For Li2AsPS6 (Cm), the biaxial strain in the (100) plane was varied to bring the volume per atom to 23.7 Å³, within 0.1 Å³. Each run was a PBE calculation in Quantum ESPRESSO. Runs were possible only at the settings 0, +1, +2 and +3 %, so the calculations were limited to these values.

I started at +2 %, which gave 23.3 Å³. At this point the value was too low. From physics, stretching a crystal usually gives it more volume. Following this, +3 % was run next and gave 23.7 Å³. This was within the tolerance of the target, so the search ended.